The task is to find, among 12 crystals of three elements, one with a band gap of 6.8 eV ± 0.3 eV. Candidates are calculated one after another with mBJ in VASP. Structural relaxation was not part of these runs. It had been done before, with PBEsol.

The mean atomic mass of each candidate is already known and is listed below.

| candidate | structure | mean atomic mass (u) |
|---|---|---|
| KCu3O2 | R-3m | 43.6 |
| Y3AlO6 | R3 | 39.0 |
| AgSbS2 | R-3 | 73.4 |
| HfSi3O8 | C222 | 32.6 |
| Hg2SeS | P-4m2 | 128.1 |
| AlBAs2 | P3m1 | 46.9 |
| Ga3As2P | P3m1 | 65.0 |
| Na4ICl3 | Pm-3m | 40.7 |
| Rb2ZnF4 | I4/mmm | 44.6 |
| Cs3NaF4 | Pm-3m | 62.2 |
| YAl3O6 | R3 | 26.6 |
| ZnHg3Te4 | P-43m | 147.2 |

The choice of candidates is guided by a trend seen in earlier results for crystals of three elements: where the mean atomic mass is higher, the band gap is mostly smaller.

The first candidate is KCu3O2, with a band gap of 1.7 eV.

Because the last result falls short of the target, YAl3O6 is taken next for its lower mean atomic mass of 26.6 u. Its result is 6.8 eV.

This crystal is the one that was looked for, so the search ends here.